## BaSr2Ti3O9 (P-3m1): locating the biaxial strain in the (0001) plane that yields a chosen mean nearest-neighbour distance

Using SevenNet-l3i5 in SevenNet, runs on BaSr2Ti3O9 (P-3m1) are made at several values of biaxial strain in the (0001) plane until the mean nearest-neighbour distance comes to 2.1580 Å, within 0.0009 Å. Only the settings 0, +0.75, +1.5 and +2.25 % were available for the calculations.

At +2.25 %, the result was 2.1631 Å. Since the value so far is too high and stretching a crystal usually moves its atoms apart, the search continued with +0.75 %. This run gave 2.1519 Å. A straight line through the last two runs reaches the target at about +1.57 %. The nearest available setting, +1.5 %, gave 2.1576 Å. This result falls within the accepted tolerance around the target of 2.1580 Å. No further setting was tested.